# Target density in crystals of space group I4/mmm that contain chlorine

Which of 14 crystals of space group I4/mmm that contain chlorine has a density within 0.100 g/cm³ of 3.017 g/cm³? Candidates are calculated one by one with PET-OMAD-S in UPET. For each candidate, the mean atomic mass is available in advance:

\begin{tabular}{lr}
\hline
candidate & mean atomic mass (u) \\
\hline
Ag3BrCl2 & 79.1 \\
Cs2Cd2Br5Cl & 92.6 \\
Ba3In2Cl2O5 & 66.0 \\
Cd4CCl4 & 67.1 \\
Ca2CuCl2O2 & 35.2 \\
Ca4CCl4 & 34.9 \\
CsK3I2Cl2 & 71.9 \\
Cu3BrCl2 & 56.9 \\
Ba2Cu3Cl2O4 & 54.6 \\
Au3BrCl2 & 123.6 \\
Ag5Cl4F & 70.0 \\
K2Na3Cl5 & 32.4 \\
Li3ICl2 & 36.4 \\
Li5BrCl4 & 25.6 \\
\hline
\end{tabular}

Earlier results for crystals of space group I4/mmm that contain chlorine show that those with a higher mean atomic mass mostly have a higher density. This guides the choice of the next candidate.

The first calculation, for K2Na3Cl5, yields a density of 2.093 g/cm³.

The result is too low, so the next candidate has a higher mean atomic mass: Li3ICl2, at 36.4 u. It gives 3.034 g/cm³.

The value falls inside the tolerance. This is the crystal the search was for.